The task was to find the pressure that brought the volume per atom of Ti2NbMoO8 (C2/m) to 10.51 Å³, within 0.02 Å³. Calculations were done with PBEsol in Quantum ESPRESSO. The available runs covered 0, 2, 4 and 8 GPa and no other settings.

At 0 GPa, the first result was 10.85 Å³. So far the value had been too high. As pressure lowers the volume per atom, the search continued at 2 GPa, where the result was 10.76 Å³. A straight line through the last two runs reached the target at about 7.6 GPa. The nearest available setting was 8 GPa, which gave 10.51 Å³. The value was within the tolerance, which ended the search.